Screening crystals that contain zinc by band gap

Target: a band gap of 3.0 eV, within 0.1 eV. The candidates are 12 crystals that contain zinc. Their band gap is calculated one by one with HSE06@PBE in GPAW 26.7.0. All structures had first been relaxed with PBE.

The mean atomic mass of every candidate is already known. It is listed below.

<table>
<tr><th>candidate</th><th>structure</th><th>mean atomic mass (u)</th></tr>
<tr><td>ZnAl2Se4</td><td>I-4</td><td>62.18</td></tr>
<tr><td>Zn2In2O5</td><td>P6_3/mmc</td><td>48.93</td></tr>
<tr><td>MgZnCd2S4</td><td>Amm2</td><td>55.34</td></tr>
<tr><td>ZnAl2S4</td><td>spinel</td><td>35.37</td></tr>
<tr><td>ZnCdTe2</td><td>Pmn2_1</td><td>108.25</td></tr>
<tr><td>ZnGeO3</td><td>R3c</td><td>37.20</td></tr>
<tr><td>Zn4Te2SeS</td><td>Cm</td><td>78.47</td></tr>
<tr><td>Mg5ZnO6</td><td>P31m</td><td>23.57</td></tr>
<tr><td>ZnPb2Se2S</td><td>Cm</td><td>111.63</td></tr>
<tr><td>ZnCdSe2</td><td>P-4m2</td><td>83.93</td></tr>
<tr><td>Mg10ZnCdO12</td><td>P-1</td><td>25.53</td></tr>
<tr><td>MgZn3Te4</td><td>P3m1</td><td>91.36</td></tr>
</table>

The candidates are crystals that contain zinc. For such crystals that contain zinc, earlier results link a higher mean atomic mass with a smaller band gap in most cases. The choice relies on this link. First candidate: ZnCdTe2. The calculation gives 1.5 eV. The value falls short. A lower mean atomic mass should help. ZnAl2Se4 has 62.18 u and gives 3.0 eV. This crystal is the one sought. The search ends.